### Searching crystals that contain copper for a chosen Drude plasma energy

Among 9 crystals that contain copper, we look for one whose Drude plasma energy is 7.25 eV, give or take 0.06 eV, using LDA in SIESTA 5.4.2 to calculate one candidate after another. Earlier calculations give the volume per atom of each candidate, as listed below.

```
candidate,volume per atom (Å³)
CuAgRu (P3m1),13.53
In2CuAu (P-3m1),19.32
CuPt (R-3m),13.09
Al2Cu (CdI2 type),13.86
Cu3Pt (Pmmm),11.95
CuPt2 (CdI2 type),13.59
CuAuSn2 (P-3m1),19.73
ScCu (CsCl type),15.67
AlCuAg (P3m1),14.09
```

Among crystals that contain copper, a larger volume per atom has mostly gone with a higher Drude plasma energy in earlier results, and the search uses this to pick candidates. For AlCuAg, the first candidate, the result is 7.80 eV. The result lies above the target. We move to a crystal with a smaller volume per atom, Cu3Pt (11.95 Å³), and get 6.59 eV. A linear estimate from the last two results points to a volume per atom near 13.12 Å³. The closest remaining candidate is CuPt, with 13.09 Å³, and its result is 7.29 eV. That is close enough to the target to end the search, after three runs, with this crystal.